A search over the biaxial strain in the (001) plane for a desired mean nearest-neighbour distance in Mg2SiO4 (spinel)

The aim is to determine the biaxial strain in the (001) plane at which the mean nearest-neighbour distance of Mg2SiO4 (spinel) reaches 1.7511 Å to within 0.0010 Å. The question is addressed through calculations with rigid-ion Morse in LAMMPS. Runs were possible at -3, -2, -1 and 0 % only, and the discussion below is confined to these settings.

Beginning at 0 %, the first run returns 1.7692 Å. At −1 %, the calculation gives 1.7600 Å. This setting was selected because the preceding value was too high and because stretching a crystal usually moves its atoms apart.

Drawing a straight line through the two most recent results, the target would be met at approximately −2.0 %. The calculation is therefore made at −2 %, the nearest available setting, and gives 1.7509 Å. This is sufficiently close to the target value of 1.7511 Å, and the search ends here.